### Finding the share of As replaced by Sb that gives Al4As3P (Pmm2) a chosen density

For Al4As3P (Pmm2), the aim is a density of 3.39 g/cm³, within 0.03 g/cm³. The share of As replaced by Sb is varied, and each setting is calculated with PBEsol in VASP. No settings other than 0, 33.3, 66.7 and 100 % can be run.

At 33.3 %, the first calculation gives 3.59 g/cm³. Since the value is too high and one run gives no trend, a further run follows at 0 %. It gives 3.39 g/cm³. This meets the target of 3.39 g/cm³ within the tolerance. Two runs were needed in total.